Finding a crystal with a target maximum gap near the Fermi level among point defects in crystals that contain silicon

The task is to find, among 11 point defects in crystals that contain silicon, a crystal with a maximum gap near the Fermi level of 0.317 eV within 0.050 eV. We calculate one candidate after another with r2SCAN, using VASP.

Earlier calculations supply the distance to the site's neighbours for all candidates, and I list them here.

```
candidate  crystal structure                      defect  mean distance to neighbours (Å)
Si3Ge2                  C2/m  In-doped, cell of 30 atoms                            2.549
Hf2SiSnO8              I-4m2  Zr-doped, cell of 24 atoms                            2.064
CdSiAs2                I-42d  Zn-doped, cell of 32 atoms                            2.522
Si5Ge3                 P-43m                      10% In                            2.509
SiPbC2                  P3m1  Ga-doped, cell of 36 atoms                            2.122
Si4Ge                     Cm   P-doped, cell of 30 atoms                            2.358
Si3Ge                   P3m1  As-doped, cell of 36 atoms                            2.457
FeSi                   P2_13  Ge-doped, cell of 32 atoms                            2.564
TiSiC2                   R3m   P-doped, cell of 28 atoms                            2.290
HfSiC2                  P3m1   P-doped, cell of 32 atoms                            2.156
Si5GeN8                 R-3m   C-doped, cell of 28 atoms                            1.931
```

Earlier results show a trend for point defects in crystals that contain silicon. When their distance to the site's neighbours is larger, their maximum gap near the Fermi level is mostly smaller, so I let this guide the choice. For the first candidate, P-doped HfSiC2, we obtain 0.503 eV. To bring the result down, we look for a crystal with a larger distance to the site's neighbours. P-doped TiSiC2, at 2.290 Å, gives 1.201 eV. The result for P-doped TiSiC2 moves away from the target, against the rule of thumb, so the distance to the site's neighbours is not all that counts. We continue the search. Because the result is too high, we move to a larger distance to the site's neighbours and choose As-doped Si3Ge (2.457 Å). Its result is 0.490 eV. A straight line through the last two results places the target at a distance to the site's neighbours of about 2.498 Å. Of the remaining candidates, Si5Ge3 with 10% In comes closest (2.509 Å), and it gives 0.306 eV. The result falls within the tolerance, so this is the crystal the search is after.